Calculations with PBE in CP2K 2026.2 were used to find the thickness of a film with (111) faces giving CdF2 (fluorite) a minimum direct gap of 3.281 eV, within 0.005 eV. Only the settings 9.5, 12.7, 15.8 and 19 Å were available for the runs.

A first run at 9.5 Å gave 3.356 eV. After the first run at an extreme setting gave a value that was too high, the search was limited to settings on one side. The result for 12.7 Å was 3.312 eV.

This moved toward the target without reaching it, so the search went further, to 15.8 Å, which gave 3.283 eV. Target met: 3.283 eV at 15.8 Å, after three runs.